In this example we ask which of 12 crystals that contain gallium has a volume per atom of 24.96 Å³, within 0.70 Å³. The volume per atom is calculated for one candidate at a time, using PBE in VASP 6.6.1.

To guide the search we use the mean atomic mass, which is known for each candidate and shown in the following table.

```
candidate          mean atomic mass (u)
Al4GaN5 (C2/m)                     24.8
GaInSbN (R3m)                      80.1
YSc2GaN4 (P4/mmm)                  38.1
Ga4InAs5 (Imm2)                    76.8
ZrGa6Fe6 (Immm)                    65.0
Ga2FeCo2 (Pmma)                    62.6
GaIn6As7 (R3m)                     91.6
AlGa3SbAs3 (Cm)                    72.8
Ga2In3Co10Si (Pm)                  68.8
AlGaIn6Se8 (Amm2)                  88.6
Ta3Ga2NiB (Fd-3m)                 107.4
AlGa2As3 (I-4m2)                   65.2
```

Within crystals that contain gallium, earlier results show that the volume per atom is mostly larger when the mean atomic mass is higher. This observation guides the choice that follows.

We begin with ZrGa6Fe6. Its volume per atom comes out as 13.86 Å³. Because this is too low, the next run is for GaIn6As7, a crystal with a higher mean atomic mass (91.6 u). It yields 28.81 Å³. A linear estimate from the last two results suggests a mean atomic mass of roughly 84.7 u. Among those left, AlGaIn6Se8 is the nearest, at 88.6 u. Its result is 29.37 Å³. Here the rule of thumb fails: the result for AlGaIn6Se8 is further from the target. The mean atomic mass is a useful guide, but not a complete one. Since the value is too high, the next candidate should have a lower mean atomic mass. We take Ga4InAs5 (76.8 u) and find 24.88 Å³. This is the crystal we were looking for, and the search ends here after four runs.